At what biaxial strain in the (0001) plane is the volume per atom of MoSe2 (P6_3/mmc) equal to 20.37 Å³, within 0.06 Å³? We settle this with PET-OMat-S+D3(BJ) calculations in UPET 0.3.1. Only the settings -2, -1, 0, +1 and +2 % can actually be computed here.

A first run at 0 % comes out at 19.78 Å³.

We are too low at the moment. Recall that stretching a crystal usually gives it more volume. Following that, we try +2 % next, which gives 20.37 Å³. That is within the tolerance, so the search ends here after two runs.